We want the band gap of CdF2 (fluorite) at 3.767 eV, within 0.006 eV, and need the pressure that gets us there. Method: r2SCAN, program: GPAW. The available settings are limited to 0, 1.5, 3 and 4.5 GPa, and the answer must be sought among these.

Starting point 3 GPa, result 3.855 eV. Above target. A second run at 1.5 GPa should show the direction. It gives 3.813 eV. Going by a linear estimate, about -0.1 GPa. The nearest setting is 0 GPa, giving 3.767 eV. That is within the tolerance, so the search stops here after three runs.